At which pressure does the lattice parameter c of Ge5Sn (P3m1) come to 10.19 Å, within 0.01 Å? This was determined from MACE-MPA-0 calculations in MACE 0.3.16. Within this study, runs can be made at 0, 1.5, 3 and 6 GPa and at no other setting.

At 3 GPa, the initial calculation yields 10.13 Å. At this stage the result was too low. It is known that pressure usually shortens the lattice parameters, so 1.5 GPa was chosen next, giving 10.19 Å. This meets the target: at 1.5 GPa, the value is 10.19 Å, after two runs in total.